## Looking through crystals of space group R-3m for the target band gap

Which of 12 crystals of space group R-3m reaches a band gap of 5.31 eV, within 0.20 eV? We compute candidates one by one using GLLB-SC in GPAW 26.7.0. The structures come from an earlier relaxation with PBEsol, a different method from the one used here.

Known beforehand for all candidates, the mean atomic mass is:

| candidate | mean atomic mass (u) |
|---|---|
| TiCdN2 | 47.07 |
| YTlTe2 | 137.12 |
| NaRhO2 | 39.47 |
| NaScO2 | 24.99 |
| NaCoO2 | 28.48 |
| ScInN2 | 46.95 |
| NaSbSe2 | 75.67 |
| HfSnO4 | 60.20 |
| Li4NCl | 12.87 |
| Sr2PCl | 60.42 |
| Sr2AsBr | 82.52 |
| Sr2BN2Cl | 41.59 |

Within crystals of space group R-3m, earlier results show that a higher mean atomic mass mostly means a smaller band gap. The search relies on this rule for these crystals only. We begin the search at HfSnO4, which yields 4.26 eV. Too low. We pick Sr2BN2Cl with a lower mean atomic mass of 41.59 u and obtain 5.23 eV. This crystal is the one the search looks for, so it stops here.